Runs with PBEsol in ABINIT determine at which biaxial strain in the (0001) plane the mean nearest-neighbour distance of NaS (P6_3/mmc) comes to 2.5259 Å, within 0.0008 Å. Calculations can be run at -0.5, 0, +0.5 and +1 % only.

Starting at 0 % gives 2.5164 Å. The current value is too low. It is known that stretching a crystal usually moves its atoms apart. The next setting is therefore +1 %, giving 2.5264 Å. This meets the target within the tolerance. The search ends after two runs.